# Selection of a crystal by basal-plane Drude plasma energy among crystals of two elements

To identify a crystal with a basal-plane Drude plasma energy of 3.127 eV (tolerance 0.200 eV) among 13 crystals of two elements, candidates were calculated sequentially with PBE in SIESTA 5.4.2.

Values of Fermi velocity for each candidate, from earlier calculations, are listed below.

```
candidate        mean Fermi velocity (×10⁵ m/s)
PdPt (P4/mmm)                               3.1
RuMo (R-3m)                                 5.5
CuPt (R-3m)                                 7.5
Ca2N (R-3m)                                 4.8
CaSi2 (R-3m)                                4.1
LiPd (WC type)                              7.6
CaLa (P4/mmm)                               3.2
LiAg (WC type)                             10.1
MgB2 (P6/mmm)                               8.3
NbIr (P4/mmm)                               6.1
IrRu (WC type)                              5.1
AlAg (I4_1/amd)                            10.4
Ti2Cd (I4/mmm)                              2.7
```

For crystals of two elements, earlier results indicate that a higher Fermi velocity mostly goes with a higher basal-plane Drude plasma energy. The next candidate is chosen on this basis. RuMo is calculated first and gives 9.023 eV. Above target. Next is Ti2Cd, with a lower Fermi velocity (2.7 ×10⁵ m/s). Result: 3.225 eV. This is the required crystal. The search is complete after two runs.